Looking through films that contain oxygen for a given electron affinity

Which of these 12 films that contain oxygen has an electron affinity of 1.2 eV, within 0.2 eV? We find out by running PBE+U in SIESTA on one candidate at a time. We don't relax the structures in these runs. That step uses PBEsol, a different method, and happens first.

We know the band gap of every candidate from earlier calculations. The table shows them.

```
candidate        crystal structure                     film  band gap (eV)
VTlO3(010)                    Pbcm                   21.9 Å           2.85
V2O5(010)                     Pmmn                   11.5 Å           1.51
Li2FeCoO4(010)                C2/m                    4.2 Å           0.21
LiCoO2(11-20)               P6_3mc                    7.0 Å           0.44
Cs2NiO2(110)                I4/mmm                   12.3 Å           2.48
AlCoO3(11-20)                  R-3                    4.8 Å           0.40
Ti5Se2O8(001)                    –  12 Å, Se at the surface           0.75
Ca3MnO4(010)                  C2/m                    8.3 Å           1.21
NaCoO2(11-20)                 R-3m                    5.8 Å           0.88
Sr2ZrTiO6(100)                I4/m                    5.6 Å           3.90
Sr2HfTiO6(100)                I4/m                   11.2 Å           3.28
ScIn2Cu3O6(010)               C2/m                   14.8 Å           0.85
```

Among films that contain oxygen, a larger band gap mostly goes with a smaller electron affinity, judging by earlier results. That guides our choice here.

We try Ti5Se2O8(001) first and find 5.3 eV. The result is above the target, so we go for a larger band gap. With Sr2ZrTiO6(100), at 3.90 eV, we get 1.1 eV. That is the one we want, so we stop the search after two runs.